Biaxial strain in the (11-20) plane and the density of ZrBeSi (P6_3/mmc)

The question addressed here is at which biaxial strain in the (11-20) plane the density of ZrBeSi (P6_3/mmc) comes to 5.07 g/cm³, allowing a deviation of 0.02 g/cm³. Calculations with PET-MAD-S 1.6, run in UPET, are used to answer it. Runs can be carried out at -3, -2, -1 and 0 % and at no other settings.

The first run, at 0 %, gives 4.89 g/cm³.
The value so far was too low, and since stretching a crystal usually lowers its density, the search moved to -2 %, which gave 5.04 g/cm³.
Moving in the same direction as before, since the previous step fell short, the next run at -3 % yields 5.12 g/cm³.
Between the neighbouring settings -3 % and -2 % the result passes the target of 5.07 g/cm³, but neither of them lands within the tolerance, and no setting satisfies the search. The nearest result belongs to -2 %, with 5.04 g/cm³. Interpolating linearly between the two gives an estimate of about -2.4 %.